Sn (I4_1/amd): reaching a target mean nearest-neighbour distance by varying the strain along [001] under uniaxial stress

Question: at which strain along [001] under uniaxial stress does the mean nearest-neighbour distance of Sn (I4_1/amd) reach 3.0500 Å, within 0.0004 Å? Calculations with PET-MAD-S 1.6 in UPET answer it. Runs are available only at -1, -0.5, 0, +0.5 and +1 %.

Starting at 0 % gives 3.0451 Å. Too low. A second run at -0.5 % shows which way to go. It gives 3.0477 Å. By a straight line through the last two results, the target lies near -0.94 %. So the next run is at -1 %. It gives 3.0500 Å. This is within the tolerance. The search ends.

Runs, in the order made:

| strain (%) | mean nearest-neighbour distance (Å) |
|---|---|
| 0 | 3.0451 |
| -0.5 | 3.0477 |
| -1 | 3.0500 |